# Finding the share of Ge replaced by Si that gives MnPdGe (P-62m) the maximum atomic spin moment we want

This example shows how to search for the share of Ge replaced by Si that brings the maximum atomic spin moment of MnPdGe (P-62m) to 2.916 μB, within 0.010 μB. Each run is an LDA calculation in VASP 6.6.1. We are limited to a fixed set of settings here, namely 0, 33.3, 66.7 and 100 %, so no other values can be chosen.

At 0 %, the first run comes out at 3.108 μB. Our first run sat at one end of the range of settings, and the value it gave was too high. The only way forward is towards the other end, so we try 33.3 % next and obtain 3.038 μB. If we draw a straight line through the last two results, it meets the target at roughly 91 %. We therefore run at 100 %, the closest available setting, and get 2.912 μB. This is within the tolerance, so the search ends here.